Searching crystals that contain ruthenium for a given density of states near the Fermi level

Goal: a density of states near the Fermi level of 0.621 states/eV per atom, with a tolerance of 0.020 states/eV per atom. Candidates: 11 crystals that contain ruthenium. Method: PBE in CP2K, one crystal per run. For each candidate, earlier calculations have already given the mean nearest-neighbour distance:

```
candidate,mean nearest-neighbour distance (Å)
AgRu (P4/mmm),2.6531
Ta3Al3Ru2 (Pmm2),2.6700
AlRu (P3m1),2.5926
IrRuSi2 (Pmn2_1),2.4438
NiPd2RuSi4 (Pm),2.3912
NiPd2RuGe4 (Pm),2.4731
CoRu5Mo2 (Amm2),2.6562
NiRu2Si6 (Immm),2.3532
RuSb4 (P2_1/c),2.6974
Al2CuRu (P4/mmm),2.5876
CdRuSbP (R3m),2.4111
```

In earlier results on crystals that contain ruthenium, mean nearest-neighbour distances and densities of states near the Fermi level mostly rise together: a larger mean nearest-neighbour distance, a higher density of states near the Fermi level. That guides the choice. First up: CoRu5Mo2. Result: 0.889 states/eV per atom. Above target, so Al2CuRu is chosen for its smaller mean nearest-neighbour distance of 2.5876 Å. It yields 0.305 states/eV per atom. The last two points suggest, on a straight line, a mean nearest-neighbour distance of about 2.6247 Å. With 2.6531 Å, AgRu is the closest remaining choice, giving 1.454 states/eV per atom. Linear estimate from the last two results: a mean nearest-neighbour distance near 2.6056 Å. Of the remaining candidates, AlRu, at 2.5926 Å, comes nearest. Result: 0.615 states/eV per atom. With this result, the crystal sought is identified.